You wanted to know which of the 15 crystals that contain molybdenum has a minimum direct gap of 0.922 eV, within 0.040 eV. Since the minimum direct gap has to be calculated for one candidate at a time, I ran them one after another with r2SCAN+rVV10 in VASP 6.6.1. I should add that the structures used here had already been relaxed with r2SCAN+D3(BJ).

The table below lists the mean atomic mass of each candidate, which was already known.

<table>
<tr><th>candidate</th><th>mean atomic mass (u)</th></tr>
<tr><td>ZrMo2O8 (P-3m1)</td><td>37.37</td></tr>
<tr><td>W3MoTe2Se6 (Pmm2)</td><td>114.71</td></tr>
<tr><td>Mo2Se3S (P3m1)</td><td>76.81</td></tr>
<tr><td>VReMo2S8 (Imm2)</td><td>57.13</td></tr>
<tr><td>MoTeS (P6_3mc)</td><td>85.20</td></tr>
<tr><td>WMo3S8 (Imm2)</td><td>60.68</td></tr>
<tr><td>W2Mo2Se3S5 (P3m1)</td><td>79.73</td></tr>
<tr><td>Mo4Se3S5 (Cm)</td><td>65.08</td></tr>
<tr><td>WMo3Se2S6 (Pmm2)</td><td>68.50</td></tr>
<tr><td>W2Mo2Se5S3 (Cm)</td><td>87.55</td></tr>
<tr><td>WMoSe2S2 (P3m1)</td><td>83.64</td></tr>
<tr><td>Mo2Se3S (P-6m2)</td><td>76.81</td></tr>
<tr><td>WMo3Se2S6 (Cm)</td><td>68.50</td></tr>
<tr><td>W3MoS8 (Imm2)</td><td>75.33</td></tr>
<tr><td>MoS2 (R3m)</td><td>53.36</td></tr>
</table>

Since earlier results for crystals that contain molybdenum show that a higher mean atomic mass mostly comes with a smaller minimum direct gap, I let this guide the choice. For W2Mo2Se3S5, the first one I calculated, the result was 0.983 eV. This was too high, which called for a higher mean atomic mass. I chose WMoSe2S2 at 83.64 u, and the result was 1.496 eV. WMoSe2S2 did not behave as the rule of thumb suggested and moved the result away from the target. Evidently the mean atomic mass is not the whole story, and I kept going. Since the result was above the target, I moved to W2Mo2Se5S3, with a higher mean atomic mass of 87.55 u, and got 1.413 eV. To bring the value down, the next candidate needed a higher mean atomic mass, so I took W3MoTe2Se6 (114.71 u), which gave 0.914 eV. That makes this crystal the one being looked for, and the search stops here.